NaBr (rock salt): finding the biaxial strain in the plane normal to [001] that gives the wanted band gap

Here the goal is a band gap of 4.82 eV for NaBr (rock salt), within 0.02 eV, and the setting to vary is biaxial strain in the plane normal to [001]. All runs use r2SCAN in the unnamed code. Runs were only possible at -4.38, 0, +0.61, +2.76 and +4.73 %, so the answer is limited to those points.

First try: 0 %, which gives 4.98 eV. Since the value is too high and a single point gives no direction, I tried -4.38 % next, which gives 5.21 eV. Based on a straight line through the previous two runs, about +3.05 % should do it. Running at +2.76 %, the nearest option, gives 4.83 eV. That is within tolerance of the target, so the search stops here.